To find which of 11 crystals of space group P6/mmm has a volume per atom of 10.5 Å³ within 0.3 Å³, candidates are calculated singly with PBEsol in VASP.

For each candidate, the mean atomic mass is known in advance:

```
candidate  mean atomic mass (u)
LiInC12                      19
SrCu5                        68
LiHgC12                      25
TaW2B6                       68
CaHfCu10                     71
CaZn9Co2                     62
LaNi3Cu2                     74
Ni3Sn2Sb                     89
LaZn5                        78
TlSb2                       149
GdCo3B2                      59
```

Earlier data on crystals of space group P6/mmm show that the volume per atom is mostly larger where the mean atomic mass is higher. This holds for crystals of space group P6/mmm and directs the search.

The first candidate is CaHfCu10, with a volume per atom of 13.8 Å³. With the value too high, the next candidate is GdCo3B2, with a lower mean atomic mass (59 u). It yields 10.6 Å³. This crystal satisfies the target, and no further candidates are needed.